Problem: which of 15 crystals of three elements has an electronic permittivity of 4.8, within 0.2? The electronic permittivity is calculated for one candidate at a time with PBE in the unnamed plane-wave code. For each candidate, the minimum direct gap from earlier calculations is listed here.

| candidate | structure | minimum direct gap (eV) |
|---|---|---|
| MgZn4S5 | R3m | 2.1 |
| TlPbI3 | Cmcm | 2.2 |
| MgZnSe2 | P3m1 | 1.6 |
| Al4AsP3 | Amm2 | 1.5 |
| BaIF | P4/nmm | 4.1 |
| Ti3Sn3N8 | P-6 | 1.5 |
| KInSe2 | I-42d | 1.4 |
| Sc3BN4 | Cmc2_1 | 1.3 |
| Cs2RbBr3 | I4/mmm | 4.2 |
| LiAgH2 | Pmn2_1 | 2.0 |
| YPS4 | I-4 | 2.0 |
| Na3TaSe4 | I-43m | 1.6 |
| Al5GaN6 | P31m | 3.6 |
| Cs2SiF6 | Fm-3m | 6.9 |
| PbTiO3 | cubic perovskite | 1.7 |

To guide the choice, we use a trend from earlier results for crystals of three elements: those with a larger minimum direct gap mostly have a lower electronic permittivity.

For BaIF, the first candidate, the result is 3.6. Too low, then. Next is Al5GaN6, whose minimum direct gap of 3.6 eV is smaller, and it yields 4.8. With this crystal the search ends after two runs.